## Which biaxial strain in the (0001) plane yields the wanted mean nearest-neighbour distance in AlIn3O6 (R3)

At what biaxial strain in the (0001) plane does the mean nearest-neighbour distance of AlIn3O6 (R3) reach 2.025 Å, within 0.002 Å? Calculations with SevenNet-l3i5 in SevenNet 0.13.0 answer this. The available settings are -1.6, -0.8, 0, +0.8 and +1.6 %. No others can be computed.

At 0 %, the result is 2.016 Å. The result is too low, and stretching a crystal usually moves its atoms apart. So +1.6 % is the next setting. It yields 2.033 Å. Assuming a straight line through the last two runs, the target falls at about +0.85 %. The nearest setting, +0.8 %, gives 2.024 Å. This meets the target, 2.025 Å, within the tolerance. The search took three runs.